The aim was to find the thickness of a film with (100) faces at which the work function of TaNbN2 (Imm2) reached 4.233 eV, within 0.010 eV. This was done with LDA calculations in the unnamed plane-wave code. Runs could be performed only at 4.4, 5.8, 7.3 and 8.7 Å.

The search began at 8.7 Å, which gave 4.501 eV. Since the first run was at the limit of the range and gave too high a value, every remaining candidate lay on one side of it. The following run used 7.3 Å and returned 4.472 eV. Continuing in the same direction as the last step, a run at 5.8 Å gave 4.441 eV. Since the last step had not gone far enough, the search continued in the same direction to 4.4 Å, which gave 4.235 eV. This met the target within the tolerance, which concluded the search.